This part of the data set asks which of 16 crystals that contain titanium has a maximum zone-centre phonon frequency without LO shift of 277.8 cm⁻¹, within 30.0 cm⁻¹. The maximum zone-centre phonon frequency without LO shift is calculated for one candidate at a time with PBEsol in VASP. The search uses the mean atomic mass of each candidate, already known and given in this table.

| candidate | mean atomic mass (u) |
|---|---|
| TiTaW2Mo4 (P4/mmm) | 122.5 |
| Ti2SiPbO6 (P4mm) | 42.7 |
| ZrTiMn2O6 (R3) | 34.5 |
| BaCaZrTiO6 (F-43m) | 41.2 |
| Hf2TiCN2 (P3m1) | 74.1 |
| Ti3AuC (Pm-3m) | 70.5 |
| TiSiO4 (Cmmm) | 23.3 |
| ZrTiPd2Sn2 (P-4m2) | 98.2 |
| TiAlIrRu (F-43m) | 92.0 |
| Ca2TiSnO6 (P4/mmm) | 34.3 |
| TiGe3O8 (C2/m) | 32.8 |
| TiH2 (fluorite) | 16.6 |
| HfTi3O8 (Immm) | 37.5 |
| TiAlCu2 (Heusler) | 50.5 |
| TiC3O8 (Cmmm) | 17.7 |
| TiCu (P4/mmm) | 55.7 |

Within crystals that contain titanium, previous results show an opposite trend between the two properties: as the mean atomic mass increases, the maximum zone-centre phonon frequency without LO shift mostly decreases. The next candidate is chosen with this in mind.

First, ZrTiMn2O6 is calculated. Its maximum zone-centre phonon frequency without LO shift is 626.1 cm⁻¹. That is above the target. The next candidate therefore has a higher mean atomic mass: Ti3AuC, at 70.5 u, which gives 706.3 cm⁻¹. The result for Ti3AuC moved away from the target, against the rule of thumb. So the mean atomic mass is not all that counts, and the search continues. To bring the result down, the search picks a crystal with a higher mean atomic mass: TiTaW2Mo4 (122.5 u). It gives 297.1 cm⁻¹. The search stops here, since this crystal is the one that was looked for.